This search looks for the share of S replaced by Se giving PtS (rock salt) a mean nearest-neighbour distance of 2.53 Å, with a tolerance of 0.01 Å. Each run is a PBEsol calculation in SIESTA 5.4.2. We can run at 0, 25, 50, 75 and 100 % and at no other settings.

The first run, at 50 %, gives 2.56 Å. Too high so far. A second run at 0 % is needed to see which way to move. Result: 2.49 Å. By a linear estimate the target sits at about 29 %, so the next run is at the nearest available setting, 25 %. Result: 2.53 Å. This meets the target of 2.53 Å to within the tolerance, and the search ends.